# Finding a crystal with a given band gap among crystals of space group I-4

Using VASP with SOGGA, we calculate the band gap of 9 crystals of space group I-4 one at a time, until one reaches 0.97 eV within 0.05 eV.

Earlier calculations give the formation energy of each candidate, listed below.

```
candidate    formation energy (eV/atom)
Cu2ZnSnSe4                        -0.34
NaGa2AgTe4                        -0.31
NaGa2AgSe4                        -0.56
Al4SeC2S                          -0.41
LiCuHgPbTe4                       -0.18
CaMgGaAgSe4                       -0.86
In4SeC2S                           0.21
LaYV2O8                           -3.02
GaInCuAgSe4                       -0.38
```

Among crystals of space group I-4, a higher formation energy has mostly gone with a smaller band gap in earlier results, and the search uses this as a guide.

We start with LaYV2O8, which gives 2.78 eV. Too high. Moving to a higher formation energy, we try CaMgGaAgSe4 (-0.86 eV/atom) and get 1.36 eV. A linear estimate based on the last two results gives a formation energy of about -0.27 eV/atom. Of the remaining crystals, NaGa2AgTe4 is closest at -0.31 eV/atom, and its result is 0.75 eV. A straight line through the last two results puts the target at a formation energy of about -0.51 eV/atom. Of the candidates left, NaGa2AgSe4 comes nearest with -0.56 eV/atom, and it gives 0.97 eV. That matches the target of 0.97 eV, and the search among crystals stops here.